Finding the strain along [0001] under uniaxial stress that gives SiC (R3m) the volume per atom we want

Which strain along [0001] under uniaxial stress gives SiC (R3m) a volume per atom of 10.281 Å³, to within 0.009 Å³? We find out by calculating with LDA in VASP 6.6.1. The settings we can actually compute are -0.75, 0, +0.75 and +1.5 %, and that is the full list.

We begin with 0 %, which gives 10.216 Å³. Right now we are too low. Here the physics helps: stretching a crystal usually gives it more volume. That points us to +0.75 %, which gives 10.278 Å³. This one lands close enough to 10.281 Å³, inside the tolerance, and the search ends.